### A screen of crystals of space group I-4m2 that contain silicon by Debye temperature

To find a crystal with a Debye temperature of 535.52 K, within 7.00 K, candidates from a set of 12 crystals of space group I-4m2 that contain silicon are calculated one by one. The calculations use PET-OMat-S in UPET. The following table shows the mean atomic mass of all candidates, known in advance.

<table>
<tr><th>candidate</th><th>mean atomic mass (u)</th></tr>
<tr><td>HfNiRuSi2</td><td>78.88</td></tr>
<tr><td>HfPtRuSi2</td><td>106.16</td></tr>
<tr><td>ZrFePdSi2</td><td>61.93</td></tr>
<tr><td>YFeNiSi2</td><td>51.92</td></tr>
<tr><td>YCoIrSi2</td><td>79.25</td></tr>
<tr><td>TiNbCoSi2</td><td>51.18</td></tr>
<tr><td>HfCoNiSi2</td><td>70.46</td></tr>
<tr><td>ZrCoRuSi2</td><td>61.48</td></tr>
<tr><td>HfPdRuSi2</td><td>88.43</td></tr>
<tr><td>ZrPdRuSi2</td><td>70.98</td></tr>
<tr><td>Hf2SiGeO8</td><td>48.81</td></tr>
<tr><td>HfTiCoSi2</td><td>68.29</td></tr>
</table>

Within crystals of space group I-4m2 that contain silicon, previous results show an opposite trend between the two properties: as the mean atomic mass increases, the Debye temperature mostly decreases. The next candidate is chosen with this in mind.

The search begins with ZrCoRuSi2, which gives 482.35 K. That is below the target. The next candidate therefore has a lower mean atomic mass: TiNbCoSi2, at 51.18 u, which gives 467.61 K. With TiNbCoSi2, the result went the wrong way. This shows that the mean atomic mass is not the only factor, and the search continues from here. To bring the result up, the search picks a crystal with a lower mean atomic mass: Hf2SiGeO8 (48.81 u). It gives 540.40 K. This is the crystal that was looked for, found after three runs.